# Biaxial strain in the (0001) plane as a control parameter for the mean nearest-neighbour distance of BaCd2SeC (P3m1)

The mean nearest-neighbour distance of BaCd2SeC (P3m1) was calculated with VASP at the PBEsol level for several values of the biaxial strain in the (0001) plane, until a value of 2.549 Å was reached within 0.001 Å. No runs are possible at settings other than -1, 0, +1 and +2 %.

A value of 2.556 Å resulted from the initial run at 0 %. The value obtained so far was too high. Since stretching a crystal usually moves its atoms apart, the search moved to -1 %, which gave 2.549 Å. Agreement within the tolerance was thereby reached after two runs, and the search was ended.